Matching a target maximum zone-centre phonon frequency without LO shift within a set of crystals that contain oxygen

Using MACE 0.3.16 with MACE-MPA-0, we go through 9 crystals that contain oxygen, one at a time, to find a maximum zone-centre phonon frequency without LO shift of 740.2 cm⁻¹ within 9.0 cm⁻¹. From earlier calculations we already know the mean nearest-neighbour distance of each candidate:

```
candidate         mean nearest-neighbour distance (Å)
LaYAl2O6 (I-42m)                                 2.02
HfTi2RuO8 (C2/m)                                 1.99
Al2O3 (C2/m)                                     1.80
Ti3Se2O4 (C2)                                    1.95
MgZn3O4 (P-4m2)                                  2.00
LaMg2SbO6 (R-3)                                  2.07
CuSnO2 (I4mm)                                    2.12
Ba2SbPO6 (Fm-3m)                                 2.07
TaGaO4 (P2/c)                                    1.95
```

For crystals that contain oxygen, earlier results suggest a simple guide: a larger mean nearest-neighbour distance usually comes with a lower maximum zone-centre phonon frequency without LO shift.

1. For LaMg2SbO6, the first candidate, we obtain 676.5 cm⁻¹.
2. Since the result is below the target, we pick a crystal with a smaller mean nearest-neighbour distance, namely LaYAl2O6 (2.02 Å). It gives 737.6 cm⁻¹.

That meets the target of 740.2 cm⁻¹, and this crystal is the one we were after.